**Electron affinity search among films that contain oxygen**

The electron affinity of 10 films that contain oxygen is calculated one by one with PBE (GPAW 26.7.0) until one reaches 3.5 eV within 0.2 eV. Crystal structures were relaxed with PBEsol before these calculations.

From earlier calculations, band gap is already available for each candidate:

| candidate | crystal structure | film | band gap (eV) |
|---|---|---|---|
| TiSiO4(100) | Cmmm | 12.5 Å | 1.30 |
| BaLaScHfO6(001) | – | 9 Å, Sc at the surface | 3.65 |
| MgZnO2(100) | Pmn2_1 | 9.8 Å | 2.15 |
| HfO2(001) | rutile | 8.0 Å | 3.21 |
| SiO2(110) | rutile | 5.9 Å | 4.11 |
| In2SiSnO7(010) | Cm | 13.3 Å | 1.95 |
| Li2GeO3(110) | Cmc2_1 | 4.8 Å | 3.46 |
| CO2(0001) | P3_221 | 6.1 Å | 5.06 |
| Al3InO6(0001) | – | 9 Å, In at the surface | 1.96 |
| GeSnO4(010) | Cmmm | 13.1 Å | 1.00 |

For films that contain oxygen, earlier results give a trend: where the band gap is larger, the electron affinity is mostly smaller. The choice of candidates follows this.

Run 1, Li2GeO3(110): electron affinity 2.4 eV. To bring the result up, MgZnO2(100) is calculated next, with a smaller band gap of 2.15 eV. It gives 3.6 eV. This crystal fits. No further candidates checked.